Calculations with SCAN in VASP 6.6.1 are made one candidate at a time to find which of 12 crystals of space group Cm has an effective hole mass of 0.52 mₑ, within 0.02 mₑ. The calculations used structures previously relaxed with r2SCAN.

The band gap of each candidate is known from earlier calculations and is listed below.

```
candidate     band gap (eV)
Zn2Cd3HgS6             1.26
Si5SnC6                1.21
AlGa2As2P              1.65
Ge3Sb2Te3Se3           0.44
B6AsN5                 0.80
Al2In4SbAs5            0.40
SiGe4SnC6              1.53
HfGa2MoO8              1.89
Be5HgTe6               1.68
Sc3Al3Ga2N8            1.92
Al3BN4                 4.09
Ti2SnPb3O9             2.74
```

Among crystals of space group Cm, those with a larger band gap have mostly had a larger effective hole mass in earlier results, and the search uses this as a guide.

1. For Al2In4SbAs5, the first candidate, the effective hole mass comes out as 0.08 mₑ.
2. With the result too low, the search turns to a larger band gap. B6AsN5, with 0.80 eV, gives 0.30 mₑ.
3. A linear estimate based on the last two results points to a band gap of about 1.20 eV, and Si5SnC6, the nearest remaining candidate at 1.21 eV, yields 0.52 mₑ.

This matches the target within the tolerance, so this crystal is the one sought.